The task is to find a crystal with a formation energy of -0.489 eV/atom, within 0.100 eV/atom, among 15 crystals that contain hafnium. The formation energy of each candidate is computed separately with vdW-DF in SIESTA 5.4.2.

Known values of the mean atomic mass for the candidates are as follows.

| candidate | mean atomic mass (u) |
|---|---|
| Zr3HfO8 (P-4m2) | 48.35 |
| Hf4C3O (Cmmm) | 95.75 |
| Zr2HfTiSe8 (Amm2) | 86.71 |
| CaHf2SnO6 (Amm2) | 61.18 |
| Hf4TiN5 (I4/mmm) | 83.19 |
| Hf2NbWO8 (Pm) | 63.48 |
| ZrHf4N5 (I4/mmm) | 87.52 |
| Hf2CN4 (P-3m1) | 60.72 |
| HfTaC2 (P-4m2) | 95.87 |
| CaHfAu8Sb4 (C2/m) | 162.95 |
| Hf4NbN5 (I4/mmm) | 87.69 |
| HfNbC2 (P4/mmm) | 73.85 |
| Zr2HfTiO8 (Amm2) | 44.73 |
| SrHf2SnO6 (Amm2) | 65.93 |
| SrHfO3 (I4/mcm) | 62.82 |

Among crystals that contain hafnium, a higher mean atomic mass mostly goes with a higher formation energy, according to earlier results. The search uses this rule. The first candidate is Zr2HfTiO8. Its formation energy comes out as -3.515 eV/atom. The result is below target, so a higher mean atomic mass is called for. HfTaC2 has 95.87 u and comes out at -0.453 eV/atom. The search therefore ends with this crystal.